## Search over biaxial strain in the (0001) plane for a chosen density of Cd3HgSe2S2 (P3m1)

This section searches for the biaxial strain in the (0001) plane at which Cd3HgSe2S2 (P3m1) has a density of 5.693 g/cm³, within 0.008 g/cm³. The runs use SevenNet-l3i5+D3(BJ) in SevenNet. Results are available for 0, +1, +2 and +3 %, and nowhere in between.

The first run, at +1 %, gives 5.742 g/cm³. The value so far is too high. Since stretching a crystal usually lowers its density, the next run uses +2 %, which gives 5.690 g/cm³. This is within the tolerance, so the search ends here. Between the runs, an interpolation places exactly 5.693 g/cm³ at about +1.94 %.